Screening crystals that contain niobium by mean nearest-neighbour distance

The search is for a crystal among 16 crystals that contain niobium whose mean nearest-neighbour distance is 2.7698 Å, within 0.0300 Å. Candidates are calculated one at a time with PBE in VASP.

The following table gives the known mean atomic mass of every candidate.

| candidate | structure | mean atomic mass (u) |
|---|---|---|
| NbAsO5 | P4/nmm | 35.4 |
| Cs3NbAl2Si3 | P-62m | 70.0 |
| NbFeO4 | I-4m2 | 35.5 |
| Rb2TaNbO6 | Fm-3m | 54.1 |
| NbAgRu2 | Heusler | 100.7 |
| NbAg3O4 | C2/c | 60.1 |
| Nb3Pt | Pm-3n | 118.4 |
| Y2NbBiO7 | Imma | 53.8 |
| NbW4 | C2/m | 165.7 |
| Mg2NbAlO6 | R3 | 26.4 |
| TiNbWN3 | Imm2 | 61.1 |
| TiNb2CN2 | P-3m1 | 45.6 |
| Hf2TaNbC4 | Cmmm | 84.9 |
| Zr2NbO6 | I4/mmm | 41.3 |
| TiTaNb2C2 | P3m1 | 73.1 |
| Nb3VSiC3 | P3m1 | 49.2 |

Among crystals that contain niobium, a higher mean atomic mass has mostly gone together with a larger mean nearest-neighbour distance in earlier results, and the choice of candidates follows this trend. The calculation for the first candidate, NbAsO5, yields 1.7240 Å. Since the value is too low, NbW4 is chosen next for its higher mean atomic mass of 165.7 u. It yields 2.7512 Å. This crystal is therefore the one sought, and the search ends.